For Hf2Nb3CN4 (Cm), the share of Nb replaced by Ta was sought at which the formation energy equalled -1.3391 eV/atom to within 0.0030 eV/atom. All runs used PBEsol in VASP 6.6.1. Only the settings 0, 33.3, 66.7 and 100 % were available for runs.

Run one was done at 33.3 % and gave -1.3931 eV/atom. The result fell short of the target, and a single run did not show which way to go. A second run at 100 % gave -1.3396 eV/atom. That value lay within the tolerance, and the search was closed.